UPET 0.3.1 calculations with PET-OMAD-S guide the search. The target is a longitudinal speed of sound of 7.696 km/s for AlAs (zinc blende), within 0.100 km/s. We vary the share of As replaced by P. Our data set gives results at 0, 25, 50, 75 and 100 % only.

We begin with 0 %. This gives 5.608 km/s. With the first run placed at the extreme end of the range and its result too low, the search could only move in one direction. 25 % was therefore tried next, giving 5.960 km/s. The direction is right, the step too short. At 50 % the result is 6.443 km/s. The change helps, but too little. The next run goes further, to 75 %, and yields 6.978 km/s. We are closer but not there. So we continue to 100 % and get 7.716 km/s. This meets the target of 7.696 km/s. The search ends.